The aim is to find the pressure at which PbTe (rock salt) has a mean nearest-neighbour distance of 3.237 Å, within 0.002 Å. Method: r2SCAN in GPAW. Calculations can be done at 0, 0.5, 1 and 2 GPa and at no other setting.

Starting at 0 GPa gives 3.261 Å.

The value so far is too high. Since pressure usually brings the atoms closer together, the next setting is 0.5 GPa. It gives 3.249 Å.

A straight line through the last two runs reaches the target at about 1.00 GPa. The nearest available setting is 1 GPa, which gives 3.237 Å.

That result is close enough to 3.237 Å. The search stops after three runs.

The runs, in the order in which they were carried out, are as follows.

| pressure (GPa) | mean nearest-neighbour distance (Å) |
|---|---|
| 0 | 3.261 |
| 0.5 | 3.249 |
| 1 | 3.237 |